The target is a mean nearest-neighbour distance of 2.5742 Å for In3SbP2 (P3m1), within 0.0010 Å. The setting to vary is biaxial strain in the (0001) plane. Each run uses PBEsol in VASP 6.6.1. The settings at which a calculation may be performed are restricted to -2, -1, 0, +1 and +2 %.

Start at -1 %. The result is 2.5810 Å.

So far the result was too high. It is known that stretching a crystal usually moves its atoms apart. That pointed to -2 % as the next setting. The run gave 2.5748 Å.

This is within the tolerance. The search ends here.